Picking one of the crystals that contain zirconium by its formation energy

We look for a crystal with a formation energy of -2.973 eV/atom, within 0.100 eV/atom. There are 16 crystals that contain zirconium to choose from. Each candidate is calculated on its own, with PBE in GPAW 26.7.0.

Earlier calculations give the mean nearest-neighbour distance of each candidate. The table lists them.

```
candidate	mean nearest-neighbour distance (Å)
Zr2HfGeO8 (Cm)	1.9959
Zr2CrSi6 (C222)	2.5574
Zr2SN2 (P-3m1)	2.2747
Zr2HfTiS8 (C222)	2.4781
Zr4H5 (P-42m)	2.0527
ZrHfO4 (P2_1/m)	2.0743
ZrHfSi2O8 (Cmm2)	1.8531
Zr3Al3C5 (P6_3/mmc)	2.1502
BaZrAl4Si2Ge2 (P2/m)	2.6040
ZrTi2NiSi4 (Pm)	2.4699
ZrSiO4 (C2)	1.7165
Zr3CoPd2Ge3 (Amm2)	2.5789
BaSrZr2O6 (R3m)	2.2342
Zr2ZnPt (P4mm)	2.8233
ZrSiGe2 (Cm)	2.5825
BaSrZr2S6 (P-6m2)	2.7306
```

Which candidate comes next? For crystals that contain zirconium, earlier results help. A larger mean nearest-neighbour distance there mostly means a higher formation energy.

First we calculate ZrTi2NiSi4. Its formation energy is -0.582 eV/atom. The result is too high, so we go to a smaller mean nearest-neighbour distance. The next candidate is ZrSiO4 (mean nearest-neighbour distance 1.7165 Å). We get -2.980 eV/atom. This matches the target of -2.973 eV/atom. The search ends here.